The search is for one of 13 crystals of space group P4/mmm that contain oxygen with a density of 4.31 g/cm³, give or take 0.20 g/cm³. Each candidate is calculated in turn with PET-OMat-S in UPET 0.3.1. Here is the known mean atomic mass for each candidate:

| candidate | mean atomic mass (u) |
|---|---|
| Sr2TiSnO6 | 43.8 |
| LaYGa2O6 | 46.3 |
| MoTe3O12 | 41.9 |
| V2GaAgO6 | 37.5 |
| Ca2ScSbO6 | 34.3 |
| SrGaCO2 | 40.3 |
| YTaPb2O6 | 78.0 |
| La2TiInO6 | 53.7 |
| WTeO2 | 85.9 |
| KScSn2O6 | 41.7 |
| Ru2SnPb3O9 | 72.4 |
| Ba3HfSn2O9 | 64.8 |
| Ca4Mn2Ga2O11 | 30.8 |

Past results for crystals of space group P4/mmm that contain oxygen point the way, since a higher mean atomic mass in these crystals has mostly come with a higher density.

First up is Sr2TiSnO6, and its density is 5.55 g/cm³.

That is too high, so the next pick has a lower mean atomic mass: Ca4Mn2Ga2O11, at 30.8 u. It gives 4.36 g/cm³.

With this result, the search is over: this is the crystal we wanted, found after two runs.